Determination of the strain along [11-20] under uniaxial stress required for a target volume per atom in Si7C (R3)

The volume per atom of Si7C (R3) was calculated with VASP 6.6.1 at the PBEsol level for several values of the strain along [11-20] under uniaxial stress, until a value of 15.48 Å³ was reached within 0.01 Å³. No runs are possible at settings other than -1.5, -1, -0.5 and 0 %.

A first run at 0 % gave 15.56 Å³. The value obtained so far was too high. Since stretching a crystal usually gives it more volume, the search moved to −0.5 %, which gave 15.52 Å³.

A linear estimate from the previous two runs suggests −1.00 %. Accordingly, −1 % was chosen as the nearest available setting, yielding 15.48 Å³. Agreement within the tolerance was thereby reached after three runs, and the search was ended.